Here the aim is to find, among 13 crystals that contain germanium, one with a transverse speed of sound of 2.32 km/s, within 0.10 km/s. The calculations use PET-OMat-S in UPET 0.3.1 and cover one candidate at a time.

The table lists each candidate with its mean atomic mass, which is already known.

| candidate | structure | mean atomic mass (u) |
|---|---|---|
| GePb2C | P-4m2 | 125 |
| Ga4Co6Ge3Sn | C2 | 69 |
| SiGeSn2 | P-4m2 | 85 |
| Zr3Co3SiGe2 | P-6 | 69 |
| Si2Ge3Sn | I-4m2 | 65 |
| MnPtGe | P6_3/mmc | 108 |
| Ni3IrSi3Ge | Pm | 66 |
| Si7Ge | Amm2 | 34 |
| Si9Ge | R3m | 33 |
| NiPtGe | Pmn2_1 | 109 |
| Li3Co4Ni2Ge3 | Imm2 | 49 |
| Co2Ni2Si3Ge | Pm | 49 |
| HfVGe2 | R-3m | 94 |

The choice is guided by earlier results. For crystals that contain germanium, those with a higher mean atomic mass mostly show a lower transverse speed of sound. First, Si7Ge is calculated. The result is 4.66 km/s. Since this is too high, HfVGe2 is chosen next. Its mean atomic mass, 94 u, is higher. It gives 1.94 km/s. By a linear estimate, the target needs a mean atomic mass of about 86 u. Among the remaining crystals, SiGeSn2 is closest (85 u). It gives 2.53 km/s. No crystal met the target. The search rule and the computed values together suggest a mean atomic mass of 85 u to 94 u. Every untried candidate lies outside this range. In total, three runs were made. The closest result was 2.53 km/s, obtained for SiGeSn2.